This section determines, by PET-OMAD-S calculations in UPET 0.3.1, the share of Se replaced by S that brings the maximum zone-centre vibration frequency of CdSe (zinc blende) to 270.20 cm⁻¹ within 3.00 cm⁻¹. Only the settings 0, 25, 50, 75 and 100 % can be computed.

Run 1: at 100 %, result 279.57 cm⁻¹. An extreme setting was used first and gave a value above the target. The search is thus confined to the settings on the opposite side, of which 75 % is taken next. It yields 271.95 cm⁻¹. The tolerance is met, and no further runs are needed. The search took two runs.